Using MACE-MPA-0+D3(BJ) in MACE 0.3.16, we calculate the interlayer binding energy of 13 sheets that contain sulfur one at a time until one lies within 0.010 J/m² of 0.426 J/m². Earlier calculations give the layer spacing for every candidate. These values are collected in the following table.

| candidate | form | layer spacing (Å) |
|---|---|---|
| Ga2SeS | parallel, S over Ga | 7.97 |
| MoTeS | turned 180°, S over Te | 7.04 |
| BiSbTe2S | turned 180°, Te over Te | 10.76 |
| GaInS2 | turned 180°, S over In | 8.05 |
| WTeS | turned 180°, S over a hollow | 6.43 |
| WS2 | parallel, S over S | 6.63 |
| ZrS2 | parallel, S over a deeper S | 5.75 |
| GaInSeS | turned 180°, Se over a hollow | 7.95 |
| WSeS | turned 180°, S over a hollow | 6.29 |
| SnS2 | turned 180°, S over a deeper S | 5.64 |
| InS | turned 180°, S over In | 8.30 |
| MoS2 | parallel, S over a hollow | 6.13 |
| SiSnCS | parallel, Sn over Sn | 7.55 |

Among sheets that contain sulfur, a larger layer spacing has mostly gone with a lower interlayer binding energy in earlier results. The search uses this to choose candidates.

We start with GaInSeS and obtain an interlayer binding energy of 0.329 J/m². Since the value is below the target, the next choice is MoTeS, whose layer spacing is smaller at 7.04 Å. The result is 0.294 J/m². With MoTeS the result got worse, contrary to the rule of thumb. This shows that the layer spacing is only a rough guide. We continue. We need a higher value and therefore a smaller layer spacing. The next candidate, ZrS2 (5.75 Å), yields 0.428 J/m². The search ends with this crystal, which meets the target after three runs.